Calculations with PBE in GPAW are made, candidate by candidate, to find which of 8 films that contain lithium reaches an electron affinity of 1.695 eV within 0.100 eV. For each candidate, the mean nearest-neighbour distance has been obtained in earlier calculations. The values are as follows.

```
candidate         crystal structure                     film  mean nearest-neighbour distance (Å)
Li3PS4(100)                   I-42m                    8.4 Å                                2.171
LiI(10-10)                 wurtzite                    7.9 Å                                2.691
LiNbS3(11-20)                   R3c                   12.6 Å                                2.338
LiBC5(010)                     Amm2                   11.5 Å                                1.528
Li2Te(111)                        –  11 Å, Li at the surface                                2.779
NaLiAl2S4(11-20)               P3m1                    9.6 Å                                2.299
LiNbS2(11-20)              P6_3/mmc                    8.4 Å                                2.449
LiCl(110)                 rock salt                    9.1 Å                                2.456
```

The choice is guided by earlier results for films that contain lithium, in which a larger mean nearest-neighbour distance mostly came with a smaller electron affinity. The search starts with Li3PS4(100), which gives 3.852 eV. As the last value lies above the target, Li2Te(111), with a larger mean nearest-neighbour distance of 2.779 Å, follows. It yields 1.716 eV. This result is close enough to 1.695 eV, and the crystal is taken as the one sought. In total, two runs were made.